The task is to find, among 14 crystals that contain ruthenium, one with a density of states near the Fermi level of 0.59 states/eV per atom to within 0.04 states/eV per atom. Candidates are calculated one by one with PBE in GPAW 26.7.0. Before these calculations, the structures were relaxed with PBEsol. For all candidates the mean atomic mass is available in advance:

| candidate | mean atomic mass (u) |
|---|---|
| CuRu (Cmmm) | 82.31 |
| Fe3RuPb4 (R3) | 137.18 |
| TaRuSn2O6 (Fm-3m) | 61.54 |
| Al2CoRu (Heusler) | 53.49 |
| NbRuBr2N2 (P-6m2) | 63.63 |
| CdRuP2 (R3m) | 68.86 |
| ScRuB (P-62m) | 52.28 |
| CrAlRu2 (Heusler) | 70.28 |
| IrRu (P4/mmm) | 146.64 |
| NiRuSi2 (P4/mmm) | 53.98 |
| Nb2Co3Ru3 (P-4m2) | 83.23 |
| Ni3PtRu4 (P4/mmm) | 96.93 |
| ZrRuAs (P-62m) | 89.07 |
| NbRu (WC type) | 96.99 |

Earlier results for crystals that contain ruthenium show that those with a higher mean atomic mass mostly have a higher density of states near the Fermi level. This guides the choice of candidate.

Starting with Al2CoRu, one obtains 0.51 states/eV per atom.

The value lies below the target, so TaRuSn2O6, whose mean atomic mass of 61.54 u is higher, is calculated next, giving 0.37 states/eV per atom.

Against expectation, the result for TaRuSn2O6 is further off, and the mean atomic mass alone cannot be relied upon. With the result below the target, CuRu follows, having a mean atomic mass of 82.31 u, which is higher. Its result is 1.30 states/eV per atom.

From the last two results, a linear estimate suggests a mean atomic mass of about 66.45 u. The remaining candidate nearest to this is CdRuP2 (68.86 u), giving 0.81 states/eV per atom.

The straight line through the two most recent results meets the target at a mean atomic mass of about 62.82 u. Nearest of the rest is NbRuBr2N2, at 63.63 u, with a result of 0.57 states/eV per atom.

That result is within the tolerance, and this crystal is therefore the one sought.